Goal: a lattice parameter c of 6.28 Å for CaC2 (I4/mmm), within 0.02 Å, by varying the pressure. All runs use RPBE in GPAW. Calculations can be run at 0, 5, 10, 15 and 20 GPa and at no other settings.

Starting at 0 GPa, the result is 6.45 Å.

The current value is too high. Since pressure usually shortens the lattice parameters, the next run uses 5 GPa, which gives 6.36 Å.

The last two runs give a linear estimate of about 9.4 GPa, so the next run is at 10 GPa, the nearest available setting. It gives 6.27 Å.

The tolerance is met, which completes the search after three runs.